## Adjusting strain along [0001] under uniaxial stress to reach a target transverse strain in Cd6TeSe5 (R3)

For Cd6TeSe5 (R3), the strain along [0001] under uniaxial stress is varied until the transverse strain comes to -0.30 % within 0.06 %, with each run calculated by LDA in VASP 6.6.1. We can run the calculations at -2, -1, +1 and +2 %, and at no other settings.

The search begins at -2 %, which gives 0.65 %.

The value so far is too high. Because a crystal that is stretched in one direction usually shrinks across it, the next run uses -1 %, which gives 0.32 %.

Following a linear estimate from the last two results, the target lies near +0.9 %, so the next run is at +1 %. It gives -0.32 %.

That is close enough to -0.30 %, and the search stops after three runs.